To find the pressure that gives CdHgAsCl (P3m1) a volume per atom of 30.65 Å³ (within 0.07 Å³), I ran a series of PBE calculations in VASP. Only the following settings can be run: 0, 0.5, 1 and 1.5 GPa.

I started at 0 GPa, which gives 31.70 Å³.

Here it helps to recall that pressure lowers the volume per atom. The value is currently too high, so the next run uses 1 GPa and gives 30.68 Å³.

That falls within the tolerance around the target, which ends the search.